Suppose we want the lattice parameter a of NiSi (P2_13) to be 4.4634 Å, give or take 0.0100 Å. What share of Ni replaced by Al is needed? Calculations with r2SCAN, using the unnamed plane-wave code, will tell us. Only the following settings are available for the runs: 0, 6.25, 12.5 and 25 %.

A first run at 25 % returns 4.6802 Å. Our first run sat at one end of the range of settings, and the value it gave was too high. The only way forward is towards the other end, so we try 6.25 % next and obtain 4.5024 Å. If we draw a straight line through the last two results, it meets the target at roughly 2.1 %. We therefore run at 0 %, the closest available setting, and get 4.4646 Å. This is within the tolerance, so the search ends here.